# Biaxial strain in the (010) plane required for a target volume per atom in CsCdI2Cl (Pmmm)

The aim is to find the biaxial strain in the (010) plane at which CsCdI2Cl (Pmmm) has a volume per atom of 36.8 Å³, to within 0.1 Å³. Calculations were performed with PET-MAD-S 1.6 using UPET. Results exist for the settings -1, -0.5, 0, +0.5 and +1 % only. Intermediate settings were not computed.

The run at 0 %, the first of the series, gives 37.3 Å³. As stretching a crystal usually gives it more volume, and the value obtained so far was too high, the search continued with -1 %. The result was 36.8 Å³. This is within the tolerance, and the search ends here.